Question: which of these 8 crystals that contain sodium reaches a minimum direct gap of 2.3 eV, within 0.1 eV? We answer it with HSE06 in VASP 6.6.1, one candidate per run. The structures used here come from an earlier relaxation with PBEsol, which is another method.

For every candidate, the mean atomic mass is known in advance. Here it is.

| candidate | mean atomic mass (u) |
|---|---|
| NaLiI2O6 (Pc) | 37.97 |
| Na2Se (antifluorite) | 41.65 |
| NaLaS2 (I4_1/amd) | 56.51 |
| NaLi5Bi2 (P3m1) | 59.46 |
| NaTaSO2 (P4/mmm) | 53.60 |
| Na2TiCl6 (Fm-3m) | 34.06 |
| NaCu7O4 (C2/m) | 44.32 |
| Na2ZrMoO6 (R3) | 32.91 |

Earlier results for crystals that contain sodium show a pattern. Those with a higher mean atomic mass mostly have a smaller minimum direct gap. This guides our choice.

1. We start with Na2ZrMoO6. Its minimum direct gap comes out as 3.3 eV.
2. The result is too high. Next comes a crystal with a higher mean atomic mass. We take NaCu7O4 (44.32 u) and get 2.4 eV.

This is the crystal we were looking for.